We look for the strain along [0001] under uniaxial stress that brings the band gap of MgZnO2 (R-3m) to 3.42 eV within 0.01 eV, using r2SCAN+D3(BJ) in GPAW. Before these calculations, PBEsol relaxes the crystal structures. Runs are possible at -3, -2, -1 and 0 %, and at no other setting.

At 0 %, the first calculation yields 3.37 eV. Since the first run sits at the end of the range and falls short, the next step goes the only way left. We try -2 % and obtain 3.47 eV. A straight line through the last two runs reaches the target at about -1.0 %. The nearest available setting, -1 %, gives 3.42 eV. With this run the target 3.42 eV is met within the tolerance. The search is complete after three runs.